The aim was to identify the share of N replaced by C at which TaW2N3 (Amm2) has a density of 15.686 g/cm³, within 0.030 g/cm³. To this end, r2SCAN calculations were carried out with VASP. Runs can be performed only at the settings 0, 16.7, 50, 83.3 and 100 %, and no intermediate values are accessible.

A first run at 83.3 % gave 15.117 g/cm³. The value was too low. To establish the direction of the change, a further run was carried out at 50 %, which gave 15.406 g/cm³. The target is reached at about 18 % according to a straight line through the last two results. At 16.7 %, the closest available setting, 15.572 g/cm³ was found. As the target had not yet been reached, the setting was moved further to 0 %, where 15.673 g/cm³ was obtained. This result agrees with the target within the tolerance, so that no further runs were required.